## Finding the strain along [0001] under uniaxial stress that gives GaCuTeS (R3m) the wanted density

Our question is this: which strain along [0001] under uniaxial stress brings the density of GaCuTeS (R3m) to 5.49 g/cm³, to within 0.01 g/cm³? To find out, we run calculations with PBEsol in GPAW 26.7.0. One practical point before we go on: calculations can be done only at -2, -1, 0, +1 and +2 %.

Our first run is at -1 %. It gives 5.45 g/cm³.

The value so far is too low. Since stretching a crystal usually lowers its density, the next run uses -2 %, and it gives 5.49 g/cm³. We have hit the target of 5.49 g/cm³ closely enough, so no more runs are needed. In total the search took two runs.